Finding the thickness of a film with (100) faces that gives TaWSi2Ge2 (C2/m) the wanted density of states near the Fermi level

The question for TaWSi2Ge2 (C2/m) is at which thickness of a film with (100) faces its density of states near the Fermi level reaches 0.536 states/eV per atom, within 0.020 states/eV per atom. I am answering it with PBE calculations in CP2K 2026.2. My runs are restricted to 4.1, 8.2, 12.3 and 16.4 Å.

At 16.4 Å I get 0.485 states/eV per atom. First run: extreme setting, value too low. Remaining settings lie on one side. Run at 12.3 Å gives 0.548 states/eV per atom. This meets the target: at 12.3 Å the result is 0.548 states/eV per atom, after two runs in total.